Among 13 crystals of four elements, one with a mean nearest-neighbour distance of 2.103 Å, within 0.020 Å, was sought by calculating candidates in sequence with MACE 0.3.16 and MACE-MPA-0. The search draws on the known mean atomic mass of each candidate, given in this table.

| candidate | structure | mean atomic mass (u) |
|---|---|---|
| MnFeNi5Pt | P4/mmm | 75 |
| Ba3Zr2TiO9 | P4/mmm | 52 |
| Fe2CoNi2Pt3 | Pmm2 | 109 |
| Co7PtSiGe7 | Cm | 72 |
| HfSi4GeN8 | I-4 | 34 |
| BaCoSO | Cmcm | 61 |
| Al2Ga3InAs6 | P3m1 | 69 |
| Sc2AlInN4 | Pmmm | 36 |
| Hf2V2CN3 | C2/m | 64 |
| ZrHfTiN3 | P-3m1 | 60 |
| HfTiMoC | P6_3mc | 84 |
| Mg2GeSn2O8 | C2/m | 37 |
| HfTi2VO8 | P422 | 38 |

In earlier results for crystals of four elements, those with a higher mean atomic mass mostly had a larger mean nearest-neighbour distance. I relied on this when choosing the next candidate.

I began with HfTiMoC, which gave 2.321 Å. To bring the value down, I chose Hf2V2CN3, whose mean atomic mass is lower at 64 u. Its result was 2.107 Å. The calculation for Hf2V2CN3 gave 2.107 Å, which meets the target of 2.103 Å.